The question here is which of 10 crystals that contain calcium has a volume per atom of 16.0 Å³ to within 0.6 Å³. We calculate the volume per atom candidate by candidate with WC, using SIESTA. The mean atomic mass of each candidate is already available, as the following table shows.

```
candidate          mean atomic mass (u)
Ca2AgOsO6 (Fm-3m)                    47
CaZn2 (Imma)                         57
CaMgAsI (Pmm2)                       67
BaCaO4 (Cmmm)                        40
CaGeN2 (I-42d)                       35
CaTiO3 (I4/mcm)                      27
CaMnFeP2 (I-4m2)                     43
CaMn2Bi2 (P-3m1)                    114
CaCuSeO (Cmcm)                       50
CaMgO2 (R-3m)                        24
```

We are guided by earlier results for crystals that contain calcium, in which a higher mean atomic mass mostly came with a larger volume per atom.

Calculating CaMgO2 first, we find a volume per atom of 11.6 Å³.

Since the value is too low, the next candidate should have a higher mean atomic mass. We chose BaCaO4, with 40 u, and found 14.3 Å³.

A linear estimate from the two latest results points to a mean atomic mass around 50 u, and CaCuSeO (50 u) is the nearest candidate still left. It gives 16.0 Å³.

This is close enough to 16.0 Å³ to satisfy the tolerance, and we take this crystal as the result.